The aim is to identify which of 9 crystals that contain silicon has a basal-plane phonon-limited resistivity at 300 K of 25.67 μΩ cm within 1.00 μΩ cm. Candidates are calculated one after another with PBEsol in the unnamed code.

The following table lists the Drude plasma energy of every candidate, as known from earlier calculations.

| candidate | structure | Drude plasma energy (eV) |
|---|---|---|
| SrSi2 | I4_1/amd | 3.579 |
| LaCuSi | P6_3/mmc | 2.484 |
| HfRu2Si2 | I4/mmm | 5.094 |
| LaNi2Si2 | I4/mmm | 4.581 |
| BaAuSi2Ge | I4mm | 4.925 |
| TiNiSi4 | R-3m | 3.164 |
| Pt2Si | I4/mmm | 7.226 |
| ZrTaSi | P4/nmm | 4.146 |
| SrSi2 | R-3m | 2.303 |

Candidates are selected using a trend found in earlier results for crystals that contain silicon: those with a higher Drude plasma energy mostly have a lower basal-plane phonon-limited resistivity at 300 K.

The calculation of SrSi2 (R-3m) is carried out first and gives 39.37 μΩ cm. The last result exceeds the target. A candidate with a higher Drude plasma energy is therefore calculated: ZrTaSi (4.146 eV), which yields 12.31 μΩ cm. From the last two results, a linear estimate points to a Drude plasma energy of roughly 3.236 eV. Among those left, TiNiSi4 is closest with 3.164 eV. It returns 38.71 μΩ cm. A linear estimate from the last two results places the target near a Drude plasma energy of 3.649 eV. The closest remaining candidate is SrSi2 (I4_1/amd), at 3.579 eV, which yields 25.55 μΩ cm. The search ends here, since this crystal reaches the target of 25.67 μΩ cm within the tolerance after four runs.